Searching crystals that contain copper for a target maximum zone-centre phonon frequency without LO shift

The aim is to find, among 13 crystals that contain copper, a crystal whose maximum zone-centre phonon frequency without LO shift comes to 186.93 cm⁻¹ within 20.00 cm⁻¹. The maximum zone-centre phonon frequency without LO shift of one candidate at a time is calculated with WC in SIESTA 5.4.2.

For every candidate, the mean atomic mass is known in advance and is listed in the following table.

| candidate | mean atomic mass (u) |
|---|---|
| CaGaCuP2 (I-4m2) | 47.1 |
| CuBiNF (P3m1) | 76.4 |
| LaCuO2 (R-3m) | 58.6 |
| Al2CoCu (P4/mmm) | 44.1 |
| CoCuSn2 (Pnnm) | 90.0 |
| CuAg3 (Cu3Au type) | 96.8 |
| GaCuSe2 (I-42d) | 72.8 |
| CuHg2Bi (Heusler) | 168.4 |
| CoCu (R-3m) | 61.2 |
| AlInCu2O4 (P-3m1) | 41.6 |
| Li2CuSb (F-43m) | 49.8 |
| TiCu3 (Fm-3m) | 59.6 |
| GaCuS2 (P3m1) | 49.3 |

Among crystals that contain copper, earlier results indicate that a higher mean atomic mass mostly goes with a lower maximum zone-centre phonon frequency without LO shift, so the search was steered by the mean atomic mass of each candidate. The search begins with Li2CuSb, and the calculation gives 377.09 cm⁻¹. Being above the target, this calls for a higher mean atomic mass. The next candidate is therefore CoCuSn2, whose mean atomic mass of 90.0 u leads to 272.09 cm⁻¹. That result is too high, so the next candidate is a crystal with a higher mean atomic mass: CuAg3, whose mean atomic mass is 96.8 u. It gives 207.91 cm⁻¹. Since the value lies above the target, the search moves to a higher mean atomic mass and takes CuHg2Bi (168.4 u), which yields 103.97 cm⁻¹. The search ended after four runs without a match. Taken together, the results so far and the rule that guided the search point to a crystal with a mean atomic mass between 96.8 u and 168.4 u, but none of the untried candidates falls in that range. The closest result was that of CuAg3, at 207.91 cm⁻¹.